This section finds the biaxial strain in the (0001) plane at which the minimum direct gap of Si3N4 (P31c) comes to 4.6 eV, within 0.1 eV, using calculations with GFN1-xTB in tblite. Structural relaxation was done beforehand with PBE, a different method from that of the calculations themselves. Calculations are available only at -3, -1.5, 0, +1.5 and +3 %.

The first run, at 0 %, gives 5.2 eV.
Too high so far. A second run at +1.5 % is needed to see which way to go, and it gives 4.9 eV.
The last two runs, joined by a straight line, point to about +3.0 %. The nearest setting on offer is +3 %. It gives 4.6 eV.
That is close enough to the target of 4.6 eV, and the search stops here.